Our target is a maximum zone-centre vibration frequency of 359 cm⁻¹ for CdAs2 (I4_122), with a tolerance of 1 cm⁻¹. The quantity to vary is the share of As replaced by P. Calculations are done with PET-OMAD-S in UPET. Only the settings 0, 25, 50, 75 and 100 % are available for the calculations.

Start with a run at 25 %. This gives 356 cm⁻¹. The value falls short of the target. We do not yet know the direction of change, so a second run is made at 75 %. The result is 443 cm⁻¹. The target is enclosed by the runs at 25 % and 75 %. A run at 50 %, inside this range, gives 359 cm⁻¹. The tolerance is met. The search took three runs.

Here are all the runs in a single table. The rows follow the sequence of the work.

```
share replaced (%)	max. vibration at Γ (cm⁻¹)
25	356
75	443
50	359
```